So, for Ni4Si3Ge (R3), we're looking for the biaxial strain in the (0001) plane where the density comes out at 6.970 g/cm³, within 0.006 g/cm³. Each run is a PET-OMat-S calculation in UPET. Before guessing, remember that the setting can only be -3.6, -2.4, -1.2 and 0 %, because those are the runs we are able to do.

Starting with 0 %, the result is 6.848 g/cm³. Here is the reasoning. The value is too low, and stretching a crystal usually lowers its density. Following that, we pick -2.4 % and get 6.943 g/cm³.

From a linear estimate based on the last two runs, the target should be near -3.1 %, so the next run is at -3.6 %, the nearest available, giving 6.970 g/cm³. So we are within the tolerance of the target and can stop here.